The target is a density of 9.187 g/cm³ for LaTaCd2N4 (I-4m2), within 0.030 g/cm³, and the variable to adjust is the pressure. Each run was a calculation with PBEsol in VASP. Only a fixed set of settings was available for the calculations, namely 0, 3, 6 and 12 GPa, so the answer has to be one of these.

I started at 0 GPa, which gives 8.919 g/cm³. It is known that pressure raises the density. As the result up to this point was too low, this pointed towards 3 GPa, which gave 9.096 g/cm³. This is closer but still short of the target, so I moved further in the same direction to 6 GPa, which gives 9.263 g/cm³. Although 9.187 g/cm³ falls between the results for the adjacent settings 3 GPa and 6 GPa, neither result is within the tolerance, so no suitable setting was found. The best available is 6 GPa, which gives 9.263 g/cm³. A linear estimate between the two places the target at about 4.6 GPa.